# Search over share of Se replaced by Te for a wanted lattice parameter c of LiFeSeS (P3m1)

At which share of Se replaced by Te does the lattice parameter c of LiFeSeS (P3m1) reach 6.922 Å within 0.020 Å? Determined by calculations with LDA in VASP 6.6.1. The available settings are limited to 0, 25, 75 and 100 %.

At 25 %: 6.525 Å. Too low, direction unknown from one run. Second run at 0 % gives 6.431 Å.

Wrong direction. Next 75 %, on the other side: 6.759 Å. Right direction, not far enough. Next 100 %: 6.915 Å. The search is complete after four runs, as this result lies within tolerance.

The runs described above, in order:

| share replaced (%) | c (Å) |
|---|---|
| 25 | 6.525 |
| 0 | 6.431 |
| 75 | 6.759 |
| 100 | 6.915 |